### Finding the biaxial strain in the (0001) plane that gives ScZnGaO4 (R3m) a wanted volume per atom

Our aim is to tune the biaxial strain in the (0001) plane until the volume per atom of ScZnGaO4 (R3m) equals 11.40 Å³ within 0.01 Å³, with every step computed using PBEsol in the unnamed plane-wave code. For this question we are restricted to runs at -0.75, 0, +0.75 and +1.5 %.

The search opens with a run at 0 %, and the result is 11.22 Å³.

The result up to this point is too low. It is known that stretching a crystal usually gives it more volume, so the setting has to be shifted accordingly, and with +1.5 % the calculation gives 11.40 Å³.

Since this is within the tolerance, no further runs are needed, and the search ends after two runs.